## Finding a target minimum optical phonon frequency among crystals of space group P3m1

Among 9 crystals of space group P3m1, a minimum optical phonon frequency of 46.7 cm⁻¹ (tolerance 2.0 cm⁻¹) is sought. Each candidate is calculated in turn with r2SCAN using VASP 6.6.1.

The table below lists the mean atomic mass already known for each candidate.

| candidate | mean atomic mass (u) |
|---|---|
| Cd4Se3S | 89.8 |
| TaGe2B | 84.3 |
| Ga2SbAs | 84.0 |
| InAgSe2 | 95.2 |
| AlGa2Sb3 | 88.6 |
| GaIn3N4 | 58.8 |
| Ga2SbP | 73.0 |
| CdPbSeS | 107.7 |
| MgHg2Te2S | 118.8 |

Trend from earlier results, limited to crystals of space group P3m1: higher mean atomic mass, mostly lower minimum optical phonon frequency. Candidates are picked accordingly.

First calculated: GaIn3N4, at 67.7 cm⁻¹. This is too high, so the next candidate has a higher mean atomic mass: Ga2SbP, with 73.0 u. It gives 50.7 cm⁻¹. Since the value is above the target, a candidate with a higher mean atomic mass follows: Ga2SbAs, at 84.0 u. Result: 46.8 cm⁻¹. The target value 46.7 cm⁻¹ is met by this crystal, and the search stops.